The aim is to find the share of Ga replaced by In that brings the volume per atom of AlGa4AsP4 (Cm) to 24.399 Å³, within 0.200 Å³. This is done by a sequence of calculations with PBEsol in VASP 6.6.1. The settings open to calculation are restricted to 0, 25, 50, 75 and 100 %.

A first calculation is made at 50 %, giving 22.591 Å³.

The value obtained is too low. To establish which way to go, a further run is carried out at 75 %, which yields 23.679 Å³.

A linear estimate from the last two runs places the target at about 92 %. The run is therefore made at 100 %, the nearest available setting, and yields 24.805 Å³.

Between 75 % and 100 %, which are adjacent among the available settings, the result passes through the target of 24.399 Å³. Neither setting, however, gives a value within the tolerance. The nearest value, 24.805 Å³, is found at 100 %, and a straight line between the two results meets the target at about 91 %.